### Picking from crystals that contain germanium by minimum direct gap

Target minimum direct gap: 6.15 eV, within 0.10 eV. Candidates: 11 crystals that contain germanium. Calculated one by one, HSE06, VASP. Relaxation was done separately, with PBEsol. Each candidate's mean atomic mass is already available. Here it is.

| candidate | structure | mean atomic mass (u) |
|---|---|---|
| ZnGeO3 | R-3 | 37 |
| Hf2GeSnO8 | Cmm2 | 56 |
| Ti2GeSnO8 | Cmm2 | 35 |
| SiGeN2O | P2_1 | 29 |
| TiPdGe | half-Heusler | 76 |
| SiGeO4 | P2 | 27 |
| HfGe3O8 | Amm2 | 44 |
| CsRbGe2Cl6 | Pm | 58 |
| Si2GeSnO8 | C2 | 31 |
| Ti3GeO8 | Pmmm | 29 |
| MgGeO3 | R-3 | 29 |

Earlier results on crystals that contain germanium: as the mean atomic mass rises, the minimum direct gap mostly falls. A higher mean atomic mass usually means a smaller minimum direct gap. This guides which candidate to try.

First candidate: TiPdGe. Minimum direct gap: 2.06 eV. Too low a result points to a lower mean atomic mass, and SiGeO4, at 27 u, is calculated next, yielding 6.13 eV. This is the crystal we were looking for. The search ends.